Here we search 12 crystals that contain gallium for a formation energy of -2.257 eV/atom, to within 0.090 eV/atom. Each candidate is calculated in turn with MACE-MPA-0, using MACE.

Earlier calculations already give the volume per atom of each candidate:

```
candidate             volume per atom (Å³)
GaIn3O6 (Pm)                          13.0
Ba3Ga2O6 (I4/mmm)                     16.1
AlGaIn2As4 (Pm)                       26.6
ScGa3In2N6 (P31m)                     13.6
Mn3Ga2Co6Si (I4/mmm)                  11.6
AlGaB2O6 (R-3)                         8.6
Al2Ga2As3P (Pm)                       22.9
AlGaInSbAs2 (C2)                      27.4
NbGaO4 (P-4m2)                        10.7
Ga3In3As4P2 (Pm)                      25.6
Al2Ga2Bi2O9 (Pbam)                    12.9
Ga3Ni5 (Cmmm)                         11.9
```

Previous results for crystals that contain gallium point to a simple pattern. Where the volume per atom is larger, the formation energy is mostly higher as well, and the search follows that.

We start with Mn3Ga2Co6Si. Its formation energy comes out at -0.323 eV/atom. The result is above the target. Moving to a smaller volume per atom, we try AlGaB2O6 (8.6 Å³), which gives -2.575 eV/atom. Using a linear estimate, a volume per atom of about 9.0 Å³ should hit the target. The best match left is NbGaO4, with 10.7 Å³, and its result is -2.296 eV/atom. This crystal meets the target, so the search is done.